At which pressure does the lattice parameter a of Ag (fcc) reach 4.009 Å, within 0.006 Å? Calculations with r2SCAN in VASP answer this. Runs are possible only at 0, 3, 6, 9 and 12 GPa.

The first run, at 0 GPa, gives 4.106 Å. The value so far is too high. We know that pressure usually shortens the lattice parameters. This points to 3 GPa as the next setting. It gives 4.070 Å. A straight line through the two latest points suggests 8.1 GPa. Running at 9 GPa, as close as the settings allow, gives 4.011 Å. This result meets the target. The search stops after three runs.